The target is a change in volume per atom of -7.600 % for AlP (zinc blende), with an accepted deviation of 0.300 %. The required pressure is found from a series of PBEsol calculations in ABINIT. Runs are restricted to the settings 2, 4, 6 and 8 GPa.

The search is started at 2 GPa, where -2.176 % is found. With the first run made at a limit of the range and its value too high, settings on only one side are left for consideration. 6 GPa is selected next. The result is -5.912 %. The last two runs are joined by a straight line, which meets the target at roughly 7.8 GPa. A run at 8 GPa, the nearest available setting, yields -7.545 %. With this result inside the tolerance, the search is complete after three runs.